Our aim was to locate the biaxial strain in the (001) plane at which W (bcc) has a mean nearest-neighbour distance of 2.7137 Å, allowing a deviation of 0.0020 Å, and we did this through a series of PBEsol calculations in VASP. Our runs are restricted to -2, -1, 0, +1 and +2 %, which means any answer must come from among these points.

The search opened with a run at 0 %, which gave 2.7335 Å.

Since stretching a crystal usually moves its atoms apart, and the value found so far was too high, the search shifted to -1 %, where the result was 2.7236 Å.

Drawing a straight line through the two most recent results puts the target near -2.0 %. We therefore chose -2 %, which is as close as the settings allow, and found 2.7137 Å.

That is close enough to the target of 2.7137 Å, and no further runs were needed.